This exercise looks for a maximum gap near the Fermi level of 0.809 eV, within 0.100 eV, among 13 tellurium-doped crystals that contain oxygen. Candidates are run one after the other with PBEsol in the unnamed plane-wave code.

The following table gives the distance to the site's neighbours of the candidates, taken from earlier calculations.

```
candidate	crystal structure	defect	mean distance to neighbours (Å)
BiFeO3	R3c	Te-doped, cell of 30 atoms	2.22
ThSeO	P4/nmm	Te-doped, cell of 24 atoms	3.29
Cd2H2BrClO2	P3m1	Te-doped, cell of 32 atoms	2.86
K3NaSe2O8	P-3m1	Te-doped, cell of 42 atoms	1.82
In2Si2O7	C2/m	Te-doped, cell of 55 atoms	2.22
ZrO2	P4_2/nmc	Te-doped, cell of 24 atoms	2.09
Sr2CrClO4	Pbcm	Te-doped, cell of 32 atoms	3.52
SiO2	I-42d	Te-doped, cell of 24 atoms	1.97
SbO2	C2/c	Te-doped, cell of 36 atoms	2.04
SnO2	Pa-3	Te-doped, cell of 24 atoms	2.16
Bi2SeO2	I4/mmm	Te-doped, cell of 25 atoms	3.56
HfO2	P4_2/nmc	Te-doped, cell of 48 atoms	2.16
MgO2	Pa-3	Te-doped, cell of 48 atoms	2.18
```

The search is guided by earlier results for tellurium-doped crystals that contain oxygen: where the distance to the site's neighbours is larger, the maximum gap near the Fermi level is mostly smaller.

The search begins with Te-doped SbO2, which gives 2.038 eV.

This is too high, so the next candidate has a larger distance to the site's neighbours: Te-doped Cd2H2BrClO2, with 2.86 Å. It gives 0.338 eV.

This is too low, so the next candidate has a smaller distance to the site's neighbours: Te-doped BiFeO3, with 2.22 Å. It gives 0.809 eV.

This crystal is the one that was looked for, and the search ends.